**Which of the crystals that contain lead has the band gap we want**

The question is which of 11 crystals that contain lead has a band gap of 2.479 eV, within 0.200 eV. I calculated the band gap for one candidate at a time, with G0W0@PBE in VASP 6.6.1. I took structures that had already been relaxed with PBEsol. Below is the mean atomic mass of each candidate, known before the search.

| candidate | mean atomic mass (u) |
|---|---|
| HfTiPb2O6 (Fm-3m) | 73.7 |
| BaSn2PbO6 (P4/mmm) | 67.8 |
| PbICl (half-Heusler) | 123.2 |
| SrZrTiPbO6 (P4mm) | 53.0 |
| Cs2SnPbI6 (P4/m) | 135.3 |
| ZrHfPb2O6 (P4/mmm) | 78.0 |
| CaPbC2O6 (R-3) | 36.7 |
| MgPbS2 (Pmmn) | 73.9 |
| SrTi2PbO6 (Fm-3m) | 48.7 |
| GePbC2 (P3m1) | 76.0 |
| SrPbF4 (R-3m) | 61.8 |

I went by a trend seen in earlier results for crystals that contain lead. Those with a higher mean atomic mass mostly have a smaller band gap.

SrZrTiPbO6 came first. Its band gap is 3.453 eV.

The value is too high. Next came BaSn2PbO6, with a higher mean atomic mass of 67.8 u. That gives 2.516 eV.

That matches the target of 2.479 eV. The search ends with this crystal, after two runs.